### A target density among crystals that contain magnesium

The search covers 11 crystals that contain magnesium. Target: a density of 4.8 g/cm³, within 0.1 g/cm³. Each candidate is calculated in turn, with rigid-ion Morse in LAMMPS. For every candidate, the mean atomic mass is already known:

| candidate | mean atomic mass (u) |
|---|---|
| Mg2TiSn3O10 (Cm) | 38.3 |
| MgZn2O3 (C222_1) | 33.8 |
| MgZn4O5 (Cm) | 36.6 |
| Ba3MgSn4O12 (Pmm2) | 55.2 |
| Mg5Zn2O7 (C2/m) | 26.0 |
| MgCo2O3 (P3m1) | 31.7 |
| MgSiO3 (R32) | 20.1 |
| MgTiO3 (I4/mcm) | 24.0 |
| Mg2SiO4 (Pnma) | 20.1 |
| MgZrTiO5 (Amm2) | 30.4 |
| MgZn3O4 (Cm) | 35.6 |

Earlier results for crystals that contain magnesium show a trend. Those with a higher mean atomic mass mostly have a higher density. This guides the choice. First up: Mg2TiSn3O10, with a calculated density of 5.0 g/cm³. The value lies above the target. A candidate with a lower mean atomic mass is needed. MgZn3O4, at 35.6 u, gives 5.0 g/cm³. Too high. MgZn2O3, with a lower mean atomic mass of 33.8 u, comes next. It yields 4.8 g/cm³. This is the crystal that was looked for. The search took three runs.